Using PBEsol in FLEUR MaX-R8.1, the effective electron mass is calculated for candidates from 12 crystals that contain silicon in turn until one lies within 0.01 mₑ of 0.17 mₑ. Before the present calculations, each structure was relaxed with r2SCAN. Earlier calculations give the minimum direct gap for every candidate, as shown in the following table.

| candidate | structure | minimum direct gap (eV) |
|---|---|---|
| CaSiF6 | Fm-3m | 7.519 |
| SiGe | zinc blende | 1.621 |
| NbRhSi | half-Heusler | 0.783 |
| SiC | zinc blende | 4.456 |
| Si2SnPbO8 | Cmmm | 0.967 |
| Ca2SiGeO6 | Fm-3m | 2.168 |
| BaSiO3 | cubic perovskite | 1.585 |
| Al2Si2O7 | Fd-3m | 4.246 |
| Tl2SiF6 | Fm-3m | 4.782 |
| Si2GeSnO8 | Cmmm | 2.585 |
| ZrSiC2 | R3m | 0.984 |
| Sr2SiGeO6 | Fm-3m | 1.331 |

Among crystals that contain silicon, a larger minimum direct gap has mostly gone with a larger effective electron mass in earlier results. The choice of candidates follows this trend. The search starts with BaSiO3, which gives 0.23 mₑ. The value exceeds the target, so the search moves to a smaller minimum direct gap. Si2SnPbO8, at 0.967 eV, gives 0.22 mₑ. Above target. Next is NbRhSi, chosen for its smaller minimum direct gap (0.783 eV), with the result 0.18 mₑ. The result matches the target of 0.17 mₑ within the tolerance, so this crystal is the one sought.